To find the pressure at which PtSi4 (Ccce) has a volume per atom of 14.741 Å³ (within 0.030 Å³), I ran LDA calculations in VASP. We can run the calculations at 0, 2.5, 5 and 7.5 GPa and at no other setting.

Starting at 0 GPa, the result is 14.992 Å³. So far the value is too high. The next setting follows from the fact that pressure lowers the volume per atom, which points to 5 GPa. Its result is 14.537 Å³. From the last two runs, a linear estimate lands at about 2.8 GPa. At 2.5 GPa, the closest setting available, the result is 14.754 Å³. That meets the target within the tolerance, and the search ends there.

All runs mentioned so far are collected below in the order they were run.

| pressure (GPa) | volume per atom (Å³) |
|---|---|
| 0 | 14.992 |
| 5 | 14.537 |
| 2.5 | 14.754 |